Target: in-plane stress of K4AgAuBi2 (C2/m) equal to -0.29 GPa, tolerance 0.03 GPa. Variable: biaxial strain in the (100) plane. Method: PBEsol. Program: VASP. Runs are available only at the following settings: -1, -0.5, +0.5 and +1 %.

At -0.5 %, the calculated value is -0.13 GPa. The current result is too high. It is known that more stretching needs more tensile stress. Accordingly, -1 % is chosen next. Result: -0.27 GPa. The tolerance is met. No further runs are made.